## Which of the crystals that contain tin has the required effective electron mass

In this exercise, the effective electron mass of 13 crystals that contain tin is calculated candidate by candidate with LDA in SIESTA 5.4.2, until one is found at 0.10 mₑ within 0.02 mₑ. Earlier calculations provide the minimum direct gap for every candidate. These values are collected below.

```
candidate,structure,minimum direct gap (eV)
GeSnBi4Te8,C2/m,0.3
HfSiSnO6,P2,3.6
SnPbO2,P4mm,1.6
SnSiO4,P2_1/c,1.9
SiGe2SnO8,Cmm2,1.5
Sr2SnPbO6,I4/m,1.0
HfSnO4,Cmmm,2.1
SnO2,P6_3/mmc,1.2
TaSn2BiO6,Pmm2,1.5
Mg4SiSnO8,P3m1,3.0
Na2MgSnSe3S,Cm,1.0
GeSn6C5,P31m,0.3
SnC,P6_3mc,1.2
```

Among crystals that contain tin, a larger minimum direct gap has mostly gone together with a larger effective electron mass in earlier results. We use this tendency to choose among the candidates.

For SnSiO4, the first candidate, the effective electron mass is found to be 0.30 mₑ. Since the value is too high, the next candidate should have a smaller minimum direct gap. We choose Sr2SnPbO6 (1.0 eV), which gives 0.24 mₑ. The result exceeds the target. We therefore turn to GeSnBi4Te8, whose minimum direct gap is smaller at 0.3 eV, and obtain 0.11 mₑ. The value is within the tolerance of the target, and this crystal is the one sought.